**Matching a wanted effective electron mass within crystals that contain germanium**

The task is to find an effective electron mass of 0.49 mₑ, within 0.05 mₑ, among 15 crystals that contain germanium. Candidates are calculated one at a time using r2SCAN in VASP. All crystals entered the calculations in structures previously relaxed with PBEsol.

Earlier calculations give the band gap of each candidate:

```
candidate            band gap (eV)
Cs2Ge2I3Cl3 (P-4m2)          0.509
ZrHfGe2O8 (P2)               4.171
Si9Ge (Cm)                   0.759
HfGe2SnO8 (I-4)              3.093
Si5GeN8 (R-3m)               2.990
Zr2HfGeO8 (P-4m2)            1.539
Hf2SiGeO8 (P-1)              3.458
SiGeSn2O8 (I-4)              2.277
SiGeSn2O8 (C2)               3.233
TiMnRhGe (F-43m)             0.425
Si3Ge3N8 (R-3m)              3.179
Si6GeSn5 (Cm)                0.352
SiGe4SnN8 (Pm)               2.334
Ge3PbS4 (Cm)                 0.670
Hf3GeO8 (P2/m)               3.082
```

Among crystals that contain germanium, a larger band gap has mostly gone with a larger effective electron mass in earlier results, and the search uses this as a guide.

1. The calculation for HfGe2SnO8, the first candidate, yields an effective electron mass of 0.31 mₑ.
2. Too low. The next choice is Hf2SiGeO8, whose band gap of 3.458 eV is larger, and its result is 0.81 mₑ.
3. Linear estimate from the last two results: a band gap of about 3.224 eV. The nearest remaining candidate, SiGeSn2O8 (C2) at 3.233 eV, gives 0.47 mₑ.

The result is close enough to 0.49 mₑ, and this crystal completes the search.